# Biaxial strain in the (100) plane as a means of setting the volume per atom of TaMo (Cmmm)

At which biaxial strain in the (100) plane does the volume per atom of TaMo (Cmmm) reach 17.337 Å³, within 0.020 Å³? This was determined by PBE calculations in Quantum ESPRESSO. Calculations are available only at 0, +0.75, +1.5 and +2.25 %.

The search begins at 0 %, where the result is 16.899 Å³. So far the value is too low. It is known that stretching a crystal usually gives it more volume. The search therefore continues with +0.75 %, and the result is 17.045 Å³.

A straight line through the last two runs reaches the target at about +2.25 %. The nearest available setting, +2.25 %, gives 17.339 Å³. The result is within the tolerance, so no further runs are needed. The search required three runs in total.

The table below lists each run described above, in the sequence in which it was performed.

| strain (%) | volume per atom (Å³) |
|---|---|
| 0 | 16.899 |
| 0.75 | 17.045 |
| 2.25 | 17.339 |